We have 13 crystals that contain zirconium, and we want to find one with a maximum zone-centre phonon frequency without LO shift of 326 cm⁻¹, within 20 cm⁻¹. The maximum zone-centre phonon frequency without LO shift is calculated with PET-OMat-S in UPET, one candidate at a time. The table below lists the bulk modulus of each candidate, known from earlier calculations.

```
candidate	structure	bulk modulus (GPa)
ZrTi2CN2	P3m1	248
Zr2Ti5C3N4	R3m	249
ZrCu	CsCl type	114
ZrVSi2	Pmn2_1	151
ZrNbW2N4	Pmm2	331
ZrNbCu2	Pmma	132
ZrAlB4	Pmmm	187
Zr10Ge7	P-31m	115
BaZrPCl	R3m	43
LaZrGa2Pb2	Amm2	53
Zr2Nb4C3	P-3m1	179
ZrO2	P4_2/mnm	195
Zr2HfCN2	P-3m1	229
```

Let us use what is already known about crystals that contain zirconium. For these crystals, earlier results show that a higher bulk modulus mostly comes with a higher maximum zone-centre phonon frequency without LO shift, and this helps us decide which candidate to try. To begin, we calculate ZrAlB4 and obtain a maximum zone-centre phonon frequency without LO shift of 933 cm⁻¹. The result is above the target. Moving to a lower bulk modulus leads to BaZrPCl, whose bulk modulus is 43 GPa. The calculation gives 321 cm⁻¹. We can stop here: this crystal meets the target of 326 cm⁻¹.